Maximum zone-centre phonon frequency without LO shift of HfSeS (P2/m) as a function of biaxial strain in the (100) plane

Which biaxial strain in the (100) plane brings the maximum zone-centre phonon frequency without LO shift of HfSeS (P2/m) to 300 cm⁻¹, within 1 cm⁻¹? MACE-MPA-0+D3(BJ) calculations in MACE 0.3.16 are made at several settings to find out. The available settings are limited to -3, -1.5, 0, +1.5 and +3 %.

The first run, at -3 %, gives 319 cm⁻¹. The starting setting lay at the limit of the range, and its value exceeded the target. All remaining candidates lay on one side of it. 0 % was tried next and gave 307 cm⁻¹.

By a straight line through the two latest values, the target lies at about +1.8 %. At +1.5 %, the nearest setting, the result is 300 cm⁻¹. The value is close enough to the target, so no further run is needed. The search took three runs.

All runs are listed below in the order in which they were carried out.

```
strain (%)  max. phonon at Γ, no LO shift (cm⁻¹)
-3                                           319
0                                            307
1.5                                          300
```